We go through 12 crystals of space group P-43m that contain germanium one at a time, computing the elastic constant C12 with PET-OMat-S in UPET 0.3.1, until one lands within 5.0 GPa of 118.3 GPa. Earlier calculations give the formation energy for each candidate, listed in the table below.

```
candidate  formation energy (eV/atom)
Si3Ge5                          0.022
Ta4GeC3                         0.110
Si7Ge                           0.008
Ba4GeBr4                       -1.579
Ca4GeBr4                       -1.422
Sr4GeBr4                       -1.517
SiGe4Sn3                        0.061
Ge3C5                           0.655
TaSi3Ge4                        0.395
GeC7                            0.690
Nb4GeC3                         0.173
Ge5C3                           0.573
```

For crystals of space group P-43m that contain germanium, earlier results link a higher formation energy to a higher elastic constant C12 in most cases. That guides which candidate comes next. Starting candidate Si7Ge. Result: 54.1 GPa. We need a higher value and turn to GeC7, with a higher formation energy of 0.690 eV/atom. It returns 144.1 GPa. The linear estimate from the last two results points to a formation energy near 0.494 eV/atom. The closest remaining candidate is Ge5C3, at 0.573 eV/atom. Result: 80.2 GPa. Too low. We pick Ge3C5 with a higher formation energy of 0.655 eV/atom and obtain 103.3 GPa. The search stops here after four runs. The results so far and the search rule put the wanted formation energy between 0.655 eV/atom and 0.690 eV/atom, but none of the untried candidates falls in that range. The closest result is 103.3 GPa for Ge3C5.